At which share of In replaced by Al does the lattice parameter a of GaIn4P5 (R3m) come to 7.19 Å, within 0.02 Å? Calculations with PBE in the unnamed code answer this. At present, the runs are limited to 0, 25, 50, 87.5 and 100 %.

The search opens with a run at 87.5 %, which gives 6.80 Å. Too low so far. A single point cannot tell which way the value moves, so another run is made at 50 %, giving 6.96 Å.

Moving the same way, only further, the next run is at 25 % and gives 7.07 Å. The change went the right way and fell short, so the search continues to 0 %, where the result is 7.19 Å. This is within the tolerance, so the search ends here.